Strain along [001] under uniaxial stress and the band gap of BaTiSnPbO6 (F-43m)

The aim was to find the strain along [001] under uniaxial stress that brings the band gap of BaTiSnPbO6 (F-43m) to 2.608 eV, within 0.009 eV. I calculated it with PBE in Quantum ESPRESSO. Calculations are possible at -2.4, -1.2, 0, +1.2 and +2.4 % only, and at no other setting.

A first calculation at 0 % gives 2.730 eV. That is too high, and one run does not show which way to go, so I made a second run at -1.2 %. It gives 2.763 eV.

The last step went the wrong way, so I ran +2.4 %, on the other side. It gives 2.603 eV. The result meets the target of 2.608 eV within the tolerance, so the search ends after three runs. Interpolated between the runs, the value of exactly 2.608 eV lies at about +2.31 %.